Controlling the volume per atom of InCu3Ag2Sn2 (Pm) with the pressure

Our aim is a volume per atom of 18.296 Å³ for InCu3Ag2Sn2 (Pm), within 0.050 Å³, by choosing the pressure. We find the right setting through PBE calculations done with VASP. Keep in mind that runs are possible at 0, 1.5, 3 and 4.5 GPa and at no other settings.

Our starting point is 0 GPa. There the result is 18.655 Å³.

We know that pressure lowers the volume per atom. With the current value too high, this points to 3 GPa as the next setting, and the run there gives 17.981 Å³.

By a linear estimate through the last two runs, the target lies near 1.6 GPa. The run at 1.5 GPa, the nearest available setting, gives 18.304 Å³.

This value is close enough to the target, so the search is finished.